Dependence of the density of PdPt (P4/mmm) on biaxial strain in the (001) plane

Sought: the biaxial strain in the (001) plane that gives PdPt (P4/mmm) a density of 16.934 g/cm³ ± 0.008 g/cm³. Method: vdW-DF-C09. Program: SIESTA 5.4.2. Calculations are available only at -1.5, -1, -0.5 and 0 %.

The first run, at 0 %, gives 16.882 g/cm³. The result is too low. The next setting, -0.5 %, was taken on the side indicated by the fact that stretching a crystal usually lowers its density. It gave 16.938 g/cm³. This satisfies the tolerance for the target value 16.934 g/cm³, and the search ends after two runs. The setting for exactly 16.934 g/cm³, interpolated from the runs, is about -0.464 %.